## Picking a crystal by its formation energy from crystals of space group P2_1/m

The task: among 12 crystals of space group P2_1/m, find one with a formation energy of -1.66 eV/atom, within 0.04 eV/atom. Each candidate takes a PBE calculation in ABINIT, run one after another. Each candidate's mean atomic mass is already available:

<table>
<tr><th>candidate</th><th>mean atomic mass (u)</th></tr>
<tr><td>CoNi2IrSi4</td><td>60.1</td></tr>
<tr><td>TaV</td><td>115.9</td></tr>
<tr><td>Li4H3BrO3</td><td>14.4</td></tr>
<tr><td>Li4H3IO3</td><td>18.7</td></tr>
<tr><td>Li4H3ClO3</td><td>10.4</td></tr>
<tr><td>ScGaInN3</td><td>45.3</td></tr>
<tr><td>Zr2CoP</td><td>68.1</td></tr>
<tr><td>In6Se7</td><td>95.5</td></tr>
<tr><td>CoNi2PtSi4</td><td>60.5</td></tr>
<tr><td>Si2GeN4</td><td>26.4</td></tr>
<tr><td>Hf2CoP</td><td>111.7</td></tr>
<tr><td>HfTiSe4</td><td>90.4</td></tr>
</table>

Earlier results show a rule for crystals of space group P2_1/m: if the mean atomic mass is higher, the formation energy is mostly higher too. The choice follows this rule.

The calculation for CoNi2PtSi4, the first candidate, gives -0.56 eV/atom. To come down, we choose Li4H3BrO3, whose mean atomic mass is lower, at 14.4 u. Its result is -1.59 eV/atom. A linear estimate from the last two results points to a mean atomic mass near 11.3 u. The closest remaining candidate is Li4H3ClO3, at 10.4 u, which gives -1.63 eV/atom. That matches -1.66 eV/atom closely enough, and we have found our crystal.